Which of 13 crystals of space group Cmcm has a formation energy of -2.360 eV/atom, within 0.100 eV/atom? The formation energy is calculated with PBEsol in VASP, one candidate at a time. Earlier calculations give the following values of mean nearest-neighbour distance for the candidates:

| candidate | mean nearest-neighbour distance (Å) |
|---|---|
| Nb3N5 | 1.983 |
| CaSb2 | 3.105 |
| Rb2FeO4 | 1.995 |
| CaZrO3 | 2.146 |
| BaMoO3 | 2.147 |
| GaIn2 | 3.059 |
| ScHf3N | 2.345 |
| CrAsO4 | 1.752 |
| Na2CrO4 | 1.840 |
| CoRh | 2.412 |
| CsInCl2 | 3.101 |
| SrLaCuO4 | 2.094 |
| LaCoGe2 | 2.526 |

In earlier results for crystals of space group Cmcm, the formation energy is mostly higher where the mean nearest-neighbour distance is larger. Candidates are chosen accordingly.

1. CaZrO3 comes first and gives -3.389 eV/atom.
2. Too low. Next is LaCoGe2, whose mean nearest-neighbour distance is larger at 2.526 Å, giving -0.739 eV/atom.
3. By a straight line through the last two results, the target lies at a mean nearest-neighbour distance of about 2.294 Å. ScHf3N (2.345 Å) is nearest and yields -0.804 eV/atom.
4. Too high. Next is BaMoO3, whose mean nearest-neighbour distance is smaller at 2.147 Å, giving -2.268 eV/atom.

With the result inside the tolerance of the target, this crystal is the one sought. The search took four runs.